### Crystals of space group R3m screened for a target mean nearest-neighbour distance

Calculations with SevenNet-0 (SevenNet) were run on one candidate after the other to find which of 10 crystals of space group R3m has a mean nearest-neighbour distance of 2.042 Å, with a tolerance of 0.020 Å.

The mean atomic mass is already known for every candidate and is listed below.

| candidate | mean atomic mass (u) |
|---|---|
| Si5Sn3 | 62.1 |
| Ba3LaTa3O12 | 67.7 |
| GdY2Fe9 | 69.8 |
| YSc2In2N5 | 47.8 |
| TiCrCN | 31.5 |
| Al5As3P2 | 42.2 |
| YAgSeO | 72.9 |
| GeTe | 100.1 |
| Ga2SbAs | 84.0 |
| YSc3AlN5 | 32.1 |

The choice of candidates was guided by earlier results for crystals of space group R3m, in which those with a higher mean atomic mass mostly show a larger mean nearest-neighbour distance.

1. First in line is YAgSeO, yielding 2.497 Å.
2. The value lies above the target. The search therefore moves to YSc3AlN5, whose mean atomic mass of 32.1 u is lower, and obtains 2.233 Å.
3. As the value is above the target, TiCrCN is chosen next for its lower mean atomic mass of 31.5 u, and it gives 2.055 Å.

Because this result lies within the tolerance, this crystal is the one sought, identified after three runs.